# Step by step: setting the lattice parameter c of TaAl2Cu (I4/mmm) with the share of Cu replaced by Pt

Our goal is a lattice parameter c of 7.90 Å for TaAl2Cu (I4/mmm), within 0.01 Å, and the setting we can change is the share of Cu replaced by Pt. We find it by running PBE calculations in VASP. It helps to know from the start that runs are possible only at 0, 25, 50, 75 and 100 % and at no setting in between.

The search starts at 50 %, where the result is 8.45 Å.
The value is above the target. With only one result, we do not yet know which direction lowers it, so we try 0 % next and get 8.60 Å.
Moving that way took us further from the target. We therefore go to the other side, to 100 %. The result is 7.88 Å.
The results at 50 % and 100 % lie on either side of the target. A setting between them, 75 %, is the natural next choice. It gives 7.90 Å.
This is within the tolerance, so we stop. In total the search needed four runs.